A screen of elemental crystals by shear modulus

Using AM05 in VASP, we calculate the shear modulus of 14 elemental crystals one by one until one reaches 26.7 GPa, within 5.0 GPa.

The following table collects the volume per atom of the candidates from earlier calculations.

| candidate | structure | volume per atom (Å³) |
|---|---|---|
| Cu | fcc | 11.3 |
| Ge | diamond | 23.2 |
| Au | fcc | 16.9 |
| Al | fcc | 16.1 |
| Ti | fcc | 16.7 |
| Bi | Pm-3m | 33.6 |
| K | fcc | 74.2 |
| Sn | I4/mmm | 26.1 |
| Ag | fcc | 16.6 |
| Sb | Pm-3m | 28.7 |
| Co | hcp | 10.3 |
| Ir | fcc | 14.0 |
| Sr | hcp | 53.8 |
| Ni | fcc | 10.3 |

For elemental crystals, previous results suggest a simple guide: where the volume per atom is larger, the shear modulus is mostly lower. The candidates are picked with this in mind.

The search starts with Ni, which gives 109.3 GPa.

That is too high, so the next candidate has a larger volume per atom: Sb, with 28.7 Å³. It gives 23.6 GPa.

That is within the tolerance of the target, and this crystal is the one we wanted.